Distance to the site's neighbours of ZnTe (zinc blende) as a function of share of Te replaced by Cl

This section determines, by r2SCAN+rVV10 calculations in the unnamed code, the share of Te replaced by Cl that brings the distance to the site's neighbours of ZnTe (zinc blende) to 2.603 Å within 0.001 Å. The set of permitted settings is restricted to 0, 3.7, 6.25 and 12.5 %.

The search begins at 6.25 %, where the value obtained is 2.619 Å. The value is above the target. To find which way the setting must move, a second run is made at 0 %, which gives 2.633 Å.

Assuming a straight line through the last two results, the target lies near 13.4 %. The run is made at the closest available setting, 12.5 %, and gives 2.603 Å. The value at 12.5 %, 2.603 Å, satisfies the target of 2.603 Å.